Among 10 crystals of two elements, the target is a melting point of 1091 K to within 40 K. Calculations use PBEsol in VASP 6.6.1 and treat one candidate at a time. Melting points come from a machine-learned potential, with a correction to PBEsol. The table below lists the bulk modulus of every candidate, taken from earlier calculations.

| candidate | structure | bulk modulus (GPa) |
|---|---|---|
| InAs | zinc blende | 55.59 |
| LaSi | Pnma | 73.75 |
| TiRh3 | Cu3Au type | 260.66 |
| Cu2O | Pn-3m | 130.09 |
| YHg | CsCl type | 74.25 |
| InP | zinc blende | 66.68 |
| ZrOs | CsCl type | 228.69 |
| YAu | CsCl type | 96.30 |
| YMg | CsCl type | 43.48 |
| TiAs | NiAs type | 127.05 |

Within crystals of two elements, earlier results link a higher bulk modulus to a higher melting point in most cases. Candidates are chosen with this in mind.

Candidate 1, TiRh3, yields 2062 K. Since the value is above the target, the next candidate has a lower bulk modulus: TiAs at 127.05 GPa, giving 1971 K. That is too high, so a crystal with a lower bulk modulus comes next: YMg, with a bulk modulus of 43.48 GPa. It gives 1088 K. This crystal meets the target of 1091 K, and the search stops here.